## Finding a target band gap among crystals of space group Cmc2_1

Goal: which of 14 crystals of space group Cmc2_1 has a band gap of 3.8 eV, within 0.2 eV? Band gap calculated one candidate at a time, with PBE in the unnamed plane-wave code.

Known from earlier runs: the volume per atom of each candidate. See the table.

```
candidate,volume per atom (Å³)
AlIn2N3,14.03
SrMgCl4,26.06
Ag2CS3,20.43
Al3BN4,9.35
Na2SiO3,13.29
SiGe3Sn2,26.91
Al2InN3,12.16
In3SbAsP,25.61
Al3As2P,22.57
Si2N2O,12.18
ZrTi3Si4,15.70
Al2BN3,8.89
Zn2CdO3,13.65
ScTaO4,13.06
```

For crystals of space group Cmc2_1, a larger volume per atom mostly goes with a smaller band gap. That is from earlier results. We use it to pick the next candidate.

First calculation, SiGe3Sn2: 0.0 eV. Under target, so smaller volume per atom next. Candidate ZrTi3Si4, volume per atom 15.70 Å³. Result: 0.0 eV. Too low a result points to a smaller volume per atom, and Al3BN4, at 9.35 Å³, is calculated next, yielding 3.7 eV. This crystal is the one we wanted. Search done after three runs.